The band gap of Mg2AlGaIn2O8 (Pm) depends on the strain along [001] under uniaxial stress. Runs with MS2 in VASP 6.6.1 are used to find where it comes to 2.313 eV, within 0.007 eV. All calculations start from structures that had been relaxed with PBE. Runs can only be done at 0, +1, +2 and +3 %. Nothing in between is available.

Starting at 0 %, the calculation returns 2.364 eV. With the first run at an extreme setting giving too high a value, there was only one way to go, and +1 % was run next, giving 2.332 eV. The linear estimate from the last two runs puts the target near +1.6 %. We run at +2 %, the closest setting, and obtain 2.299 eV. No available setting meets the tolerance. The neighbours +1 % and +2 % bracket 2.313 eV, and of these +2 % comes closest at 2.299 eV. Linear interpolation puts the target near +1.6 %.